Which of 13 films that contain lithium has a band gap of 3.30 eV, within 0.10 eV? Calculations in the unnamed code with r2SCAN answer this, one candidate after another.

The mean nearest-neighbour distance of every candidate is known from earlier calculations. It is shown below.

```
candidate         crystal structure                     film  mean nearest-neighbour distance (Å)
Li2Nb2SO5(10-11)                  –    9 Å, S at the surface                                 1.94
LiTiO2(100)                I4_1/amd                    4.1 Å                                 1.94
LiAl3(111)               Cu3Au type                   20.9 Å                                 2.80
Li5NCl2(11-20)                 R-3m                    3.6 Å                                 2.05
LiAlO2(11-20)                  R-3m                    5.6 Å                                 1.84
Li5Sc2(110)                       –  11 Å, Sc at the surface                                 3.04
LiInO2(100)                I4_1/amd                    8.7 Å                                 2.13
Li5Mg2(110)                       –  11 Å, Mg at the surface                                 3.05
LiLaTiO4(100)                P4/nmm                    7.5 Å                                 2.00
LiGe2N3(110)                 Cmc2_1                   14.3 Å                                 1.84
LiAgCl2(10-10)                 R-3m                    6.4 Å                                 2.38
Li2TaSbO6(11-20)                R-3                    5.2 Å                                 1.90
LiSbO3(11-20)                   R-3                   10.4 Å                                 1.96
```

We use a rule from earlier results for films that contain lithium. In these crystals, the band gap mostly falls as the mean nearest-neighbour distance rises. So a larger mean nearest-neighbour distance points to a smaller band gap. LiTiO2(100) is the first candidate. It gives a band gap of 0.00 eV. The value lies below the target. So the next candidate should have a smaller mean nearest-neighbour distance. We take LiAlO2(11-20), whose mean nearest-neighbour distance is 1.84 Å. The result is 4.22 eV. This result is too high. A crystal with a larger mean nearest-neighbour distance is tried next. That is Li2TaSbO6(11-20), with a mean nearest-neighbour distance of 1.90 Å. It gives 3.34 eV. This crystal meets the target within the tolerance. No further candidates are needed.